We search 12 films that contain manganese for one with a net spin moment per atom of 1.4 μB, within 0.1 μB. Each candidate is calculated in turn with r2SCAN in VASP. Structure relaxation had been done separately, with PBE. From earlier calculations, the candidates have the following densities of states near the Fermi level.

| candidate | crystal structure | film | DOS within 0.2 eV of the Fermi level (states/eV per atom) |
|---|---|---|---|
| MnCo3(110) | Pmmm | 6.1 Å | 0.81 |
| MnGaGe(100) | P4/nmm | 7.9 Å | 0.47 |
| Mn2As(001) | P4/nmm | 19.0 Å | 0.59 |
| MgMnGe(100) | P4/nmm | 9.7 Å | 0.44 |
| MnFeNi2(100) | I-4m2 | 5.3 Å | 0.79 |
| Mn3CrB4(001) | – | 8 Å, Cr at the surface | 0.49 |
| MnFeCoPt(110) | P4mm | 4.1 Å | 0.52 |
| Mn3Al5Fe2Ge5(100) | – | 10 Å, Fe at the surface | 0.41 |
| SrMnPbO4(001) | – | 12 Å, Pb at the surface | 0.09 |
| MnP(001) | Pnma | 5.8 Å | 0.55 |
| YMnAs2(100) | P4/nmm | 3.9 Å | 0.63 |
| MnFe2Co(110) | P4mm | 6.0 Å | 0.81 |

Earlier work on films that contain manganese shows that their net spin moments per atom mostly grow with their densities of states near the Fermi level, so the density of states near the Fermi level of a candidate is a fair guide to its net spin moment per atom. First we calculate MnFeNi2(100) and obtain 2.1 μB. The result is above the target. Next is Mn2As(001), with a lower density of states near the Fermi level of 0.59 states/eV per atom, which gives 2.1 μB. Since the value is too high, we move to Mn3Al5Fe2Ge5(100), which has a lower density of states near the Fermi level (0.41 states/eV per atom). The result is 0.8 μB. A linear estimate from the last two results places the target near a density of states near the Fermi level of 0.49 states/eV per atom. The closest remaining candidate is Mn3CrB4(001), with 0.49 states/eV per atom. It gives 1.1 μB. A straight line through the last two points reaches the target at a density of states near the Fermi level near 0.57 states/eV per atom. The best match left is MnP(001), with a density of states near the Fermi level of 0.55 states/eV per atom, which gives 1.4 μB. So this is the crystal that matches the target of 1.4 μB, and the search ends.